Here we look for a crystal with a Debye temperature of 562.2 K, within 20.0 K, among 14 crystals that contain gallium. One candidate at a time is calculated with PET-OMat-S using UPET. Earlier calculations give the volume per atom of each candidate, listed in the table below.

```
candidate   structure  volume per atom (Å³)
Sc3Ga2N5         C2/m                  10.9
GaPt9Sn2        P-3m1                  16.3
AlGaInAs3          Cc                  25.5
Ga6P5N           P31m                  19.1
Y4AlGa3N8        P3m1                  14.9
LiGaS2           R-3m                  16.8
AlGa4AsP4        Imm2                  21.4
AlGa5Sb6           Cm                  30.1
AlGa2B2P5         R3m                  17.0
ScAl3Ga2N6       P3m1                  11.7
Ga3BiSbP         P3m1                  28.1
Sr2VGaO6       P4/mmm                  12.0
Sc2Ga3InN6       P31m                  13.5
Sc4AlGa3N8       P3m1                  13.0
```

Among crystals that contain gallium, those with a larger volume per atom have mostly shown a lower Debye temperature in earlier results. That rule guides the choice here. As a first try, AlGa4AsP4 gives 411.1 K. That falls short, so the next candidate is Y4AlGa3N8, with a smaller volume per atom of 14.9 Å³. Its result is 405.6 K. This time the rule of thumb did not hold: Y4AlGa3N8 took us further from the target. Clearly the volume per atom is not the only factor, so we go on. Because the result is too low, we choose Sc3Ga2N5, whose volume per atom of 10.9 Å³ is smaller. Its result is 700.8 K. A straight line through the last two results puts the target at a volume per atom of about 12.8 Å³. Among the crystals left, Sc4AlGa3N8 comes nearest (13.0 Å³), and it gives 551.6 K. This is the crystal we were looking for, so the search is finished.